Here the share of Hf replaced by Ti serves as the setting to be tuned. The goal is a volume per atom of 11.1 Å³ for HfO2 (P4_2/nmc), within 0.1 Å³, as calculated with SevenNet-l3i5 in SevenNet. The available runs cover the settings 0, 25, 50, 75 and 100 %. No other setting can be run.

The first run, at 75 %, gives 10.4 Å³. The value falls short of the target. A second setting, 25 %, is tried to see how the result responds. It gives 11.1 Å³. The result meets the target of 11.1 Å³ within the tolerance. No further run is needed, and the search ends after two runs.